**Screening crystals with the cubic perovskite structure for a set value of density of states near the Fermi level**

This search runs through 9 crystals with the cubic perovskite structure to find a density of states near the Fermi level of 0.33 states/eV per atom, allowing 0.01 states/eV per atom. Calculations with WC in FLEUR MaX-R8.1 are done for one crystal at a time. Prior to the calculations, each structure was relaxed using r2SCAN.

The table gives the known mean atomic mass for every candidate.

| candidate | mean atomic mass (u) |
|---|---|
| KTaS3 | 63.2 |
| LaAgO3 | 59.0 |
| LaCuO3 | 50.1 |
| NiBiO3 | 63.1 |
| LaNiO3 | 49.1 |
| BaBiO3 | 78.9 |
| SrPbO3 | 68.6 |
| LaFeO3 | 48.6 |
| SrRuO3 | 47.3 |

Previous results for crystals with the cubic perovskite structure relate the two properties. Those with a higher mean atomic mass mostly have a lower density of states near the Fermi level, and this directs the choice. The first candidate is LaFeO3. Its density of states near the Fermi level comes out as 0.49 states/eV per atom. The result exceeds the target. The next candidate should have a higher mean atomic mass, and KTaS3, at 63.2 u, is chosen. It yields 0.35 states/eV per atom. To bring the value down, a candidate with a higher mean atomic mass is taken: SrPbO3, at 68.6 u. The result is 0.23 states/eV per atom. The search yields no result. By the rule of the search and the values obtained so far, the required mean atomic mass is between 63.2 u and 68.6 u. The candidates not yet tried all fall outside this range. The closest value, 0.35 states/eV per atom, belongs to KTaS3.